Among 8 crystals that contain niobium, we want one with a minimum optical phonon frequency of 107.92 cm⁻¹, accepting a deviation of up to 4.00 cm⁻¹. The candidates are run one by one with optB86b-vdW in VASP. Below is the mean atomic mass of each candidate, which is available before any of the new calculations.

| candidate | mean atomic mass (u) |
|---|---|
| NbAu2 (P6/mmm) | 162.3 |
| NbGa2 (P6/mmm) | 77.5 |
| NbTe2 (CdI2 type) | 116.0 |
| NbPt2 (I4/mmm) | 161.0 |
| NbAs (I4_1md) | 83.9 |
| TaNbC2 (P4/mmm) | 74.5 |
| NbB2 (P6/mmm) | 38.2 |
| NbN (NiAs type) | 53.5 |

Within crystals that contain niobium, earlier results link a higher mean atomic mass to a lower minimum optical phonon frequency in most cases. This relation shapes the choice of candidates.

For the first candidate, NbAs, the result is 143.75 cm⁻¹.

The result is above the target, which points to a crystal with a higher mean atomic mass. Next is NbTe2 (116.0 u), giving 108.54 cm⁻¹.

That matches the target of 107.92 cm⁻¹ within the tolerance, and the search ends after two runs.